We look for the thickness of a film with (10-10) faces at which NiMoP2 (P6_3/mmc) has a density of states near the Fermi level of 0.456 states/eV per atom, within 0.001 states/eV per atom. All runs use PBE in the unnamed plane-wave code. Calculations can be run at 5.8, 8.7, 11.6 and 14.5 Å and at no other settings.

The first result, at 14.5 Å, is 0.452 states/eV per atom.

Since the first run, at an extreme setting, came out too low, settings on only one side are left. Next: 8.7 Å, giving 0.553 states/eV per atom.

Since the target falls between 8.7 Å and 14.5 Å, we try 11.6 Å and get 0.455 states/eV per atom.

The result meets the target of 0.456 states/eV per atom within tolerance, and the search is complete.